The minimum optical phonon frequency of InCuO2 (P6_3/mmc) depends on the shear strain between [11-20] and [0001]. We look for the setting that gives 37.2 cm⁻¹, within 0.2 cm⁻¹. Each run uses PET-OMAD-S in UPET. Only a fixed set of settings is available: 0, +1.2, +2.4 and +3.6 %.

At 0 % the calculation gives 25.7 cm⁻¹. With the first run placed at the extreme end of the range and its result too low, the search could only move in one direction. +1.2 % was therefore tried next, giving 28.8 cm⁻¹.

A straight line through the last two runs reaches the target at about +4.5 %. The nearest available setting is +3.6 %. It gives 37.8 cm⁻¹. The target falls between the runs at +1.2 % and +3.6 %. We test +2.4 % in between. The result is 36.9 cm⁻¹. No setting meets the target of 37.2 cm⁻¹. The settings +2.4 % and +3.6 % are neighbours, and the target lies between their results. Neither result falls within the tolerance. The closest is +2.4 %, with 36.9 cm⁻¹. A straight line between the two results reaches 37.2 cm⁻¹ at about +2.8 %.